A crystal with a given density among crystals of space group P6/mmm

We search 11 crystals of space group P6/mmm for a density of 15.72 g/cm³, within 0.60 g/cm³. Each candidate is calculated in turn with revPBE in VASP 6.6.1.

The candidates and their known mean atomic mass are listed here.

| candidate | mean atomic mass (u) |
|---|---|
| Ir | 192 |
| In | 115 |
| Ti | 48 |
| Ca | 40 |
| Sb | 122 |
| Mo | 96 |
| Ta | 181 |
| Pb | 207 |
| Rb | 85 |
| Ge | 73 |
| Zr | 91 |

Among crystals of space group P6/mmm, earlier results link a higher mean atomic mass to a higher density in most cases. We use this to choose.

1. First candidate: Ca. Result: 1.50 g/cm³.
2. This is too low. A crystal with a higher mean atomic mass is next: Ta, with 181 u. It gives 15.89 g/cm³.

This crystal is the one that was looked for.